This search goes through 12 crystals that contain germanium to find a density of 9.593 g/cm³, within 0.200 g/cm³. We calculate the density with PBE in VASP 6.6.1 for one crystal at a time.

For every candidate, we already know the mean atomic mass, listed here:

```
candidate            mean atomic mass (u)
HoGeF4 (Cmmm)                          52
Si3Ge2 (P6_3/mmc)                      46
Tm2GeF2 (P-1)                          90
Zr2WGe2 (R-3m)                        102
Si2Ge (Cmcm)                           43
PdGe3 (Cu3Au type)                     81
Ge3SnTe4 (R3m)                        106
Ti4Ge (P-3m1)                          53
AlIr3Ge (P6/mmm)                      135
GeBi2 (rutile)                        164
Si2Ge (cubic Laves)                    43
Ge2As (P6/mmm)                         73
```

Earlier results for crystals that contain germanium guide the search. In these crystals, the density is mostly higher when the mean atomic mass is higher.

1. Starting with Ge2As, we find a density of 6.250 g/cm³.
2. The value falls short, so the search moves to a higher mean atomic mass. AlIr3Ge, at 135 u, returns 9.689 g/cm³.

With this result, the search has found the crystal it needs.